Biaxial strain in the (0001) plane as a control on the mean nearest-neighbour distance of BiTeCl (P6_3mc)

For BiTeCl (P6_3mc), the question is which biaxial strain in the (0001) plane yields a mean nearest-neighbour distance of 2.999 Å within 0.001 Å. Calculations with PBE+D3(BJ), carried out in VASP, provide the answer. No settings other than -0.8, 0, +0.8 and +1.6 % were considered in the runs.

We begin at 0 %, where the calculation yields 2.990 Å.

The current value is too low, and the physics offers a clear guide here: stretching a crystal usually moves its atoms apart. Following this, the search turns to +0.8 %, where the value is 2.995 Å.

From a linear estimate based on the last two runs, the target should lie near +1.44 %. A run at the nearest available setting, +1.6 %, gives 2.999 Å.

This meets the target of 2.999 Å within the tolerance, which concludes the search after three runs.

The following table summarizes each of the runs described above, in order of execution.

\begin{tabular}{lr}
\hline
strain (\%) & mean nearest-neighbour distance (Å) \\
\hline
0 & 2.990 \\
0.8 & 2.995 \\
1.6 & 2.999 \\
\hline
\end{tabular}